Problem: determine the thickness of a film with (010) faces that gives ZnCdSe2 (Cm) a band gap of 2.90 eV ± 0.04 eV. Method: HSE06, as run in VASP. Structural relaxation preceded the calculations and was done with PBEsol. The admissible settings are 4.1, 6.2, 8.3 and 10.3 Å, and no values between them are computed.

Starting at 10.3 Å, the calculation gives 2.62 eV. Since the first run sat at the end of the available range and fell short of the target, the remaining candidates all lie on one side. 8.3 Å is taken next and yields 2.77 eV. Continuing in the same direction, the next run is at 6.2 Å, giving 2.92 eV. This agrees with the target of 2.90 eV to within the tolerance, which ends the search after three runs.